# TiN (rock salt): dependence of the Fermi velocity on strain along [001] under uniaxial stress

The aim is to find the strain along [001] under uniaxial stress at which the Fermi velocity of TiN (rock salt) equals 7.18 ×10⁵ m/s to within 0.02 ×10⁵ m/s. Calculations were performed with revPBE in Elk. Prior to these calculations, the crystal structures were relaxed with PBEsol. The computed settings are restricted to -3, -1.5, 0, +1.5 and +3 %.

Starting at 0 %, the calculation gives 7.28 ×10⁵ m/s. The value is too high. To determine the direction of change, a second run at +1.5 % was made, which gives 7.17 ×10⁵ m/s. This value lies within the tolerance of the target, and the search stops here.